Target for this search: a transverse speed of sound of 3.03 km/s, within 0.04 km/s, among 11 crystals that contain lithium. The candidates are calculated one by one with r2SCAN in GPAW 26.7.0. For all candidates, the mean atomic mass is available in advance. The values are as follows.

```
candidate              mean atomic mass (u)
Li4I3Br (Pm-3m)                          61
Li4BrCl3 (Pm-3m)                         27
Li2CuPb (F-43m)                          71
LiAl (Fd-3m)                             17
Li2Mg2BiAs (P-4m2)                       58
LiHg (CsCl type)                        104
LiMgPtSn (F-43m)                         86
LiMgSb (half-Heusler)                    51
BaLi2Se2 (I4/mmm)                        62
NaLi5Sb2 (P3m1)                          38
LiBr (NiAs type)                         43
```

Among crystals that contain lithium, a higher mean atomic mass has in earlier results mostly gone with a lower transverse speed of sound, and the selection is made accordingly.

For LiBr, the first candidate, the calculation gave 2.20 km/s.

Too low. Following the rule of thumb, Li4BrCl3 was chosen next for its lower mean atomic mass of 27 u, and it gave 3.02 km/s.

This identifies the crystal in question, and no further candidates were examined.